We sought the share of Li replaced by Pb at which the lattice parameter a of Li3Sb (Fm-3m) reaches 6.6383 Å, within 0.0200 Å, using PET-OMat-S calculations in UPET 0.3.1. Runs can be carried out only at 0, 4.17, 8.33 and 16.67 %, with no intermediate settings.

We began at 0 %, which yields 6.5508 Å. With the first run placed at one end of the range of settings and its result too low, all remaining candidates lie on a single side. Among them, 4.17 % comes next, and it gives 6.6491 Å. This agrees with the target of 6.6383 Å within the tolerance, and the search therefore ends here.